At what biaxial strain in the (001) plane does the in-plane stress of W3Mo2 (C2/m) reach −3.87 GPa, within 0.80 GPa? Calculations with EAM in LAMMPS 22 Jul 2025 are used to answer this. Calculations are available only at -1.6, -0.8, +0.8 and +1.6 %.

We start at +1.6 %, which gives 7.94 GPa. It is known that more stretching needs more tensile stress. With the value so far too high, the search moves to +0.8 %, which yields 4.08 GPa. From a linear estimate through the last two points, the target lies at about −0.85 %. The run at the nearest available setting, −0.8 %, gives −4.29 GPa. With this result inside the tolerance, the search is complete after three runs.

The table below lists all runs described above, in the order in which they were performed.

```
strain (%),in-plane stress (GPa)
1.6,7.94
0.8,4.08
-0.8,-4.29
```